Using SIESTA with LDA, the minimum direct gap is calculated for one candidate at a time, to find which of 8 crystals of space group Imma has a value of 2.1 eV, within 0.2 eV. The crystal structures used here had been relaxed beforehand with a different method, PBEsol. Before the search starts, the mean atomic mass of each candidate is known. The values are given below.

| candidate | mean atomic mass (u) |
|---|---|
| MgGaInO4 | 39 |
| MgScGaO4 | 29 |
| LiTiCrO4 | 24 |
| MgAlGaO4 | 26 |
| SiO2 | 20 |
| MgCoGeO4 | 31 |
| CsNbWO6 | 56 |
| MgAl2O4 | 20 |

Earlier results for crystals of space group Imma show that those with a higher mean atomic mass mostly have a lower value of the minimum direct gap. This was used to guide the choice of candidates.

Starting with MgScGaO4, the minimum direct gap comes out as 3.3 eV.

The result lies above the target, so MgGaInO4 is tried next, as its mean atomic mass is higher (39 u). It gives 2.2 eV.

This matches the target of 2.1 eV within the tolerance, so the search among the crystals ends here.